# Maximum zone-centre vibration frequency of Ta5VN6 (P-6) as a function of share of Ta replaced by Nb

Target: a maximum zone-centre vibration frequency of 554.02 cm⁻¹ ± 4.00 cm⁻¹ for Ta5VN6 (P-6). Parameter varied: share of Ta replaced by Nb. Method: MACE-MPA-0, MACE 0.3.16. No setting other than 20, 60, 80 and 100 % can be used in the runs.

An initial run at 100 % returns 593.20 cm⁻¹. The first run used an end setting of the range and its result was too high, so only settings on one side remain. The next is 60 %, which gives 552.87 cm⁻¹. With this result inside the tolerance, the search is concluded.